This study searches for the share of S replaced by Te that brings the lattice parameter c of Cd3SeS2 (Cm) to 10.1386 Å, to within 0.0300 Å, using PBE+D3(BJ) calculations in CP2K 2026.2. Only the settings 0, 25, 50, 75 and 100 % were available for the runs.

The first run, at 75 %, gives 10.5822 Å. This is too high, and a single run does not show which direction to go, so a second run is made at 100 %. It gives 10.8104 Å. From the last two runs, a linear estimate puts the target at about 26 %. The closest setting available is 25 %, and there the result is 10.2344 Å. The result moved toward the target without reaching it, and we continue to 0 %, which yields 10.0632 Å. Both neighbouring settings, 0 % and 25 %, miss the tolerance, although the target of 10.1386 Å lies between their results. The search therefore reports 0 % as the closest, with 10.0632 Å. Interpolating linearly between the two results gives an estimate of about 11 %.